Target density of TeH2O3 (P1): determination of the biaxial strain in the (001) plane

At which biaxial strain in the (001) plane does the density of TeH2O3 (P1) reach 4.646 g/cm³, within 0.010 g/cm³? Calculations with rev-vdW-DF2 in VASP answer this. Calculations are available only at -3.6, -2.4, -1.2 and 0 %.

Starting at 0 % gives 4.500 g/cm³. With the value too low and given that stretching a crystal usually lowers its density, the next run uses -2.4 %. It gives 4.641 g/cm³. The target 4.646 g/cm³ is met within the tolerance, which ends the search after two runs.